A search was made for the biaxial strain in its plane at which the electron affinity of ZrS2 (single layer) equals 5.33 eV to within 0.01 eV, using PBE as implemented in CP2K 2026.2. Only the settings -2, -1, 0, +1 and +2 % can be examined, as the runs are restricted to these values.

The first calculation, at 0 %, gives 5.38 eV. The value is too high, but the direction of the required change is not yet known. A calculation at -1 % gives 5.43 eV. A straight line through the last two results reaches the target at about +1.0 %. The nearest available setting is +1 %, which gives 5.33 eV. This lies within the tolerance, and the search ended there.